The search is for a crystal among 17 crystals that contain arsenic whose mean nearest-neighbour distance is 2.56 Å, within 0.02 Å. Candidates are calculated one at a time with r2SCAN in the unnamed code. The candidates and their known mean atomic masses are as follows.

| candidate | structure | mean atomic mass (u) |
|---|---|---|
| GaIn5As6 | P31m | 91.1 |
| Cd2As2O7 | C2/m | 44.2 |
| Ru3As | Pm-3n | 94.5 |
| Al5InAs6 | C222 | 58.3 |
| GaIn2AsP2 | Cm | 72.7 |
| CaAl4As4Se | R3m | 52.7 |
| AlGa3SbAsP2 | Pm | 61.8 |
| CdAs | rock salt | 93.7 |
| AlIn3As4 | P-43m | 83.9 |
| BaHfAs2 | R-3m | 116.4 |
| In5Bi2AsP2 | Cm | 112.9 |
| Ga7Sb3As4 | R3m | 82.4 |
| CuAsS | Pnma | 56.8 |
| LaAl2As2 | P-3m1 | 68.5 |
| GaSb4As5 | Cm | 93.1 |
| NaMgAs | P4/nmm | 40.7 |
| LiSn2As2 | R-3m | 78.8 |

Previous results for crystals that contain arsenic show mean atomic mass and mean nearest-neighbour distance rising mostly together, those with a higher mean atomic mass having a larger mean nearest-neighbour distance. This guides the selection.

1. First, AlGa3SbAsP2 is calculated. Its mean nearest-neighbour distance comes out as 2.42 Å.
2. The value falls short of the target, so the search moves to a higher mean atomic mass, taking GaIn2AsP2 (72.7 u). Its result is 2.49 Å.
3. A straight line through the last two results puts the target at a mean atomic mass of about 83.6 u. Among the crystals left, AlIn3As4 comes nearest, with 83.9 u, and it gives 2.54 Å.

With this result the search is complete after three runs, and this crystal is the one sought.